Among 12 crystals of space group P3m1, the aim was a maximum zone-centre phonon frequency without LO shift of 330.5 cm⁻¹ to within 30.0 cm⁻¹. Each candidate was calculated in turn with PET-OMAD-S in UPET.

Values of mean nearest-neighbour distance for all candidates were already available from earlier calculations:

| candidate | mean nearest-neighbour distance (Å) |
|---|---|
| ScInAsN | 2.2745 |
| AlIn2Sb2P | 2.6128 |
| MgZn2Te3 | 2.6615 |
| MgCd3TeSe3 | 2.6357 |
| ZnPbSeS | 2.4880 |
| BaGaSiH | 2.1268 |
| CaGaSnH | 2.1456 |
| AlIn5Sb4P2 | 2.6481 |
| SiGePbC | 2.2146 |
| Al2InSb3 | 2.6875 |
| ReWTeSe9 | 2.4824 |
| YAlBN3 | 1.7886 |

The choice was guided by earlier results for crystals of space group P3m1: a larger mean nearest-neighbour distance mostly went with a lower maximum zone-centre phonon frequency without LO shift. For the first candidate, BaGaSiH, the maximum zone-centre phonon frequency without LO shift came out as 1114.6 cm⁻¹. The value exceeded the target, so we moved to a larger mean nearest-neighbour distance and took Al2InSb3 (2.6875 Å), which gave 317.0 cm⁻¹. That matched the target of 330.5 cm⁻¹, so the search stopped after two runs.